The task is to find which of 10 crystals that contain gallium has a volume per atom of 21.7 Å³, within 0.4 Å³. The volume per atom is calculated for one candidate at a time with WC in SIESTA. The following table gives the known mean atomic mass of each candidate.

```
candidate,structure,mean atomic mass (u)
Ga5AsP4,I-4m2,54.7
GaP,wurtzite,50.3
YGaN2,P-4m2,46.7
Ga3As2P,Imm2,65.0
Ga3InO6,Cm,42.0
GaCd2CuS4,Cm,60.8
Ga2AsP,Cm,61.3
GaCuSe2,I-42d,72.8
GaCd2CuSe4,Cm,84.2
ScAlGaInO6,R3,35.2
```

Among crystals that contain gallium, a higher mean atomic mass has mostly gone with a larger volume per atom in earlier results, and the search uses this to choose the next candidate.

First up is ScAlGaInO6, with a result of 10.7 Å³.

The target lies above this result, so the search continues with Ga3As2P, which has a higher mean atomic mass of 65.0 u. It yields 22.2 Å³.

The linear estimate from the last two results is a mean atomic mass of about 63.7 u. We take Ga2AsP, the nearest candidate left with 61.3 u, and obtain 21.8 Å³.

This crystal therefore meets the target of 21.7 Å³, and the search is complete after three runs.